The target is a band gap of 0.467 eV for WMoO4 (P-6m2), with a tolerance of 0.007 eV. The strain along [1-100] under uniaxial stress is varied between runs, each calculated with PBE+D3(BJ) in GPAW. At settings other than -1, -0.5, 0, +0.5 and +1 %, no runs could be done.

The calculation at 0 % serves as a starting point and gives 0.428 eV. The value lies below the target. To establish the direction of change, a further run is made at +1 %, which yields 0.364 eV. Drawing a straight line through the two most recent results gives an estimate of about -0.61 %. At the nearest available setting, -0.5 %, the value is 0.465 eV. Since this value satisfies the tolerance, the search terminates after three runs.

The following table records each run in the sequence in which it was made.

| strain (%) | band gap (eV) |
|---|---|
| 0 | 0.428 |
| 1 | 0.364 |
| -0.5 | 0.465 |